For TaNb2N3 (Immm) we search for the pressure that gives a lattice parameter b of 4.3892 Å within 0.0010 Å. Each run is an r2SCAN calculation in VASP. Runs are possible only at 0, 1.5, 3 and 6 GPa.

The first run, at 0 GPa, gives 4.4006 Å. The current result is too high. It helps to recall that pressure usually shortens the lattice parameters. Following that, we moved to 3 GPa, with a result of 4.3892 Å. That is within the tolerance, so the search ends here.